To find which of 9 films with (11-20) faces that contain phosphorus has an ionisation energy within 0.02 eV of 5.34 eV, I calculated the candidates in turn with r2SCAN, using the unnamed plane-wave code.

Here is the band gap for each candidate, taken from earlier calculations:

```
candidate       crystal structure    film  band gap (eV)
MgZn2P2(11-20)              P-3m1   5.9 Å           0.94
Ga2PN(11-20)                 P3m1   5.3 Å           1.33
CdGeAsP(11-20)                R3m   4.1 Å           1.26
Cd2PCl(11-20)                 R3m   4.3 Å           2.26
AlBPN(11-20)                 P3m1   6.3 Å           2.25
K4ZnP2(11-20)                R-3m  14.2 Å           0.81
Al2SbP(11-20)                P3m1   6.1 Å           0.84
InHgPSe(11-20)                R3m  12.6 Å           1.01
In3AsP2(11-20)               P3m1   6.3 Å           0.87
```

Among films with (11-20) faces that contain phosphorus, a larger band gap has mostly gone with a higher ionisation energy in earlier results. I let that steer which candidate to try.

First up was InHgPSe(11-20), at 5.56 eV. The result exceeded the target, and a candidate with a smaller band gap was chosen, In3AsP2(11-20) at 0.87 eV. This gave 5.32 eV. That makes this the crystal I was after, matching 5.34 eV closely enough.